At which pressure does PbZrO3 (cubic perovskite) attain a lattice parameter a of 4.0514 Å, to within 0.0040 Å? This was determined from PBEsol calculations performed with GPAW. Calculations are available only at the following settings: 0, 4, 8 and 12 GPa.

The first run, at 0 GPa, gives 4.1337 Å.

It is known that pressure usually shortens the lattice parameters. As the value so far was too high, the search moved to 8 GPa, where the result was 4.0749 Å.

Drawing a straight line through the two most recent runs gives an estimate of about 11.2 GPa. The nearest setting available is 12 GPa, which yields 4.0493 Å.

This lies within the tolerance of the target value, and the search therefore stops here.